We ask what strain along [0001] under uniaxial stress brings the volume per atom of TaMo3As4 (P-6m2) to 16.752 Å³, allowing a deviation of 0.005 Å³. The answer is sought through calculations with PBE in GPAW 26.7.0. The calculations, however, can be carried out only at the settings -1, 0, +1 and +2 %, and the answer must therefore be sought among these values.

Starting at 0 %, one obtains 16.682 Å³.

It is known that stretching a crystal usually gives it more volume. With the current value too low, this fixes the side on which the search must continue, and the run with +2 % returned 16.753 Å³.

The result falls within the tolerance of the target, and the search is complete after two runs.

If one interpolates between the runs, the value of exactly 16.752 Å³ corresponds to about +1.97 %.